Solving for the strain along [110] under uniaxial stress at which Mn3Co3Pt2 (P4mm) reaches a target maximum atomic spin moment

We seek the strain along [110] under uniaxial stress at which Mn3Co3Pt2 (P4mm) has a maximum atomic spin moment of 3.46 μB, within 0.01 μB. The calculations use LDA in SIESTA 5.4.2. The crystal structures were relaxed beforehand with PBE. We can run the calculation at -2.4, -1.2, 0, +1.2 and +2.4 %, and at no other setting.

The first run is at -2.4 %. It gives 3.31 μB.

An extreme setting was tried first. The value there is too low. Only one direction is left open. Setting 0 % is run next. It yields 3.47 μB. The result is close enough to 3.46 μB. No further run is needed.